Target: a mean nearest-neighbour distance of 2.4250 Å for Al3As2P (Imm2), within 0.0005 Å. The setting to vary is the strain along [100] under uniaxial stress. All runs use PBE in Quantum ESPRESSO. The search is limited to -1, 0, +1 and +2 %. Runs cannot be made at any other setting.

The first run is at 0 %. It gives 2.4193 Å.

So far the result is too low. Since stretching a crystal usually moves its atoms apart, the search moves to +2 %. That run gives 2.4251 Å. This lies within the tolerance. The search took two runs.